The aim is to find, among 11 crystals of four elements, one with a formation energy of -0.4816 eV/atom to within 0.0900 eV/atom. Each candidate was calculated in turn with PBE in Quantum ESPRESSO.

Each candidate's mean atomic mass, already known, is given below.

| candidate | mean atomic mass (u) |
|---|---|
| Zr3Ti2VC6 (C2/m) | 41.03 |
| Mn2CdSnO6 (R3) | 43.70 |
| LiMnPO4 (I-4) | 22.41 |
| TaNb2VO8 (Cmmm) | 45.47 |
| ZrHfHg2Si2 (P-3m1) | 121.18 |
| LaGa2BO6 (R32) | 38.52 |
| Sn2Pb3SeS4 (Cm) | 106.62 |
| ZnCrAlFe (P4mm) | 50.05 |
| FeNiPtMo (P4mm) | 101.39 |
| ZrTlCuS3 (Cmcm) | 75.89 |
| Cs4RbBr2F3 (P4/mmm) | 83.39 |

Among earlier results for crystals of four elements, those with a higher mean atomic mass mostly have a higher formation energy, which guides the choice here. Starting with Cs4RbBr2F3, we obtain -2.2057 eV/atom. The value is too low, so the next candidate, ZrHfHg2Si2, has a higher mean atomic mass (121.18 u). It yields 0.0321 eV/atom. A straight line through the last two results puts the target at a mean atomic mass of about 112.51 u. Of those left, Sn2Pb3SeS4 comes nearest (106.62 u), and it gives -0.4983 eV/atom. This crystal matches the target of -0.4816 eV/atom, and the search stops.